# Matching a desired minimum direct gap within a set of crystals that contain tellurium

The question here is which of 14 crystals that contain tellurium has a minimum direct gap of 2.7 eV, to within 0.1 eV. I calculated the minimum direct gap of the candidates one after another with HSE06@PBE, using GPAW. Before these calculations, I had relaxed all structures with PBEsol. The table below gives the known mean atomic mass of every candidate.

| candidate | structure | mean atomic mass (u) |
|---|---|---|
| Cd6Te5Se | P3m1 | 115.95 |
| AlInTeC | R3m | 70.35 |
| KTeCN | Pbcm | 48.18 |
| LaInTeSe | R3m | 115.08 |
| Zn3HgTe4 | Cm | 113.39 |
| InTlTe2 | I4/mcm | 143.60 |
| CsAuTe | Pmma | 152.49 |
| Mg2ZnCdTe4 | P-42m | 92.10 |
| K2LaYTe4 | C2/m | 102.05 |
| NaPTeSe | P3m1 | 65.13 |
| CaTeO4 | I4_1/a | 38.61 |
| Ca2TeO5 | C2/c | 35.97 |
| MgZn5Te6 | Pmm2 | 93.07 |
| Mg4Te2SeS | P-42m | 57.93 |

The choice of candidates was guided by earlier results for crystals that contain tellurium, in which a higher mean atomic mass was mostly accompanied by a smaller minimum direct gap. I began with K2LaYTe4 and found a minimum direct gap of 2.2 eV. The result lies below the target, which calls for a lower mean atomic mass. I took Mg2ZnCdTe4, at 92.10 u, and its calculation gave 2.4 eV. Drawing a straight line through the two most recent points, I expect the target at a mean atomic mass of roughly 77.17 u. I therefore calculated AlInTeC, whose mean atomic mass of 70.35 u is the closest left, and obtained 1.1 eV. With AlInTeC, the value went the wrong way, despite the rule of thumb. I conclude that the mean atomic mass is not all that counts, and I continued with the remaining candidates. With the result too low, I selected Ca2TeO5, which has a lower mean atomic mass of 35.97 u. It yielded 4.4 eV. A linear estimate from the last two results places the target near a mean atomic mass of 53.68 u. The nearest remaining candidate is Mg4Te2SeS, with 57.93 u, which gave 2.6 eV. This agrees with 2.7 eV within the tolerance, so no further candidates needed to be examined.